The question is which biaxial strain in the (111) plane brings the density of Al (fcc) to 2.810 g/cm³, with a tolerance of 0.004 g/cm³. It is answered with r2SCAN calculations in the unnamed code. Results can be obtained for -0.8, 0, +0.8 and +1.6 %, and for no setting in between or beyond.

A first run at +0.8 % yields 2.784 g/cm³. The last result is too low. Given that stretching a crystal usually lowers its density, the search moves to 0 %. This setting yields 2.813 g/cm³. This is within the tolerance, and the search ends here.